The aim was to find which of 9 crystals that contain zinc had an effective electron mass of 0.128 mₑ, within 0.006 mₑ. The effective electron mass was calculated for one candidate at a time with r2SCAN in VASP. The table below lists the band gap of each candidate, taken from earlier calculations.

| candidate | structure | band gap (eV) |
|---|---|---|
| ZnIn2S4 | Aem2 | 1.9 |
| ZnAlNO | Pmc2_1 | 2.5 |
| MgZnCd4S6 | P3m1 | 1.9 |
| Zn2CdO3 | Cmc2_1 | 0.7 |
| MgZn3C4N8 | C2 | 3.9 |
| Zn3CdSeS3 | R3m | 2.0 |
| Mg2Zn2Cd4Te5Se3 | Pm | 1.2 |
| ZnO | zinc blende | 1.1 |
| MgZn5TeSe3S2 | Pm | 1.4 |

The choice was guided by earlier results for crystals that contain zinc, in which a larger band gap mostly went with a larger effective electron mass. The first candidate was MgZnCd4S6, with an effective electron mass of 0.190 mₑ. Since the value exceeded the target, MgZn5TeSe3S2, with its smaller band gap of 1.4 eV, was taken next, giving 0.158 mₑ. The value was above the target. A smaller band gap was needed, and Mg2Zn2Cd4Te5Se3, at 1.2 eV, gave 0.127 mₑ. This one fell within the tolerance and was taken as the result of the search for 0.128 mₑ.